Screening crystals of space group Cm for a set value of Debye temperature

This report tracks a search among 12 crystals of space group Cm for a Debye temperature of 187.8 K within 10.0 K, using SevenNet-0 in SevenNet, one candidate per run. Earlier calculations have already provided the mean nearest-neighbour distance of every candidate:

```
candidate,mean nearest-neighbour distance (Å)
NaSn2HO5,1.844
Si7Ge4C,2.248
AlB5Sb6,2.313
MgCu3O4,1.962
Al3InSn2O8,1.925
Al2In3BP6,2.297
In2Se2S,2.569
Zn3Ga2GeO8,1.949
Al3InBP5,2.249
GaIn4Sb3As2,2.690
Sc3Al2InN6,2.142
HfGeSn2O8,1.994
```

Earlier results for crystals of space group Cm show that those with a larger mean nearest-neighbour distance mostly have a lower Debye temperature. This guides the choice.

We start with In2Se2S. Its Debye temperature comes out as 157.9 K.

Too low. We move to a smaller mean nearest-neighbour distance and take Al2In3BP6 (2.297 Å), which gives 316.2 K.

Too high. We move to a larger mean nearest-neighbour distance and take AlB5Sb6 (2.313 Å), which gives 295.5 K.

The search has ended without a match. The results so far and the search rule put the wanted mean nearest-neighbour distance between 2.313 Å and 2.569 Å, but no untried candidate falls in that range. The closest result came from In2Se2S, with 157.9 K.